**Search over strain along [0001] under uniaxial stress for a target density of states near the Fermi level in YSc (WC type)**

At which strain along [0001] under uniaxial stress does the density of states near the Fermi level of YSc (WC type) come to 1.900 states/eV per atom, within 0.005 states/eV per atom? The question was answered with PBE calculations carried out in ABINIT. The crystal structures used here had been relaxed beforehand with PBEsol. Runs are available at -0.75, 0, +0.75 and +1.5 % and at no other settings, which means the setting in question can only be one of these.

A first calculation at -0.75 % yields 1.864 states/eV per atom. With the first run placed at an extreme setting and its result too low, the remaining choices all lay on one side of it. The search therefore continued with +0.75 %, and the result there was 1.937 states/eV per atom. From a straight line through the last two runs, the target should be reached at about -0.01 %. The next run is therefore made at 0 %, the nearest setting available, and gives 1.900 states/eV per atom. That is close enough to 1.900 states/eV per atom to fall within the tolerance, and no further runs were needed.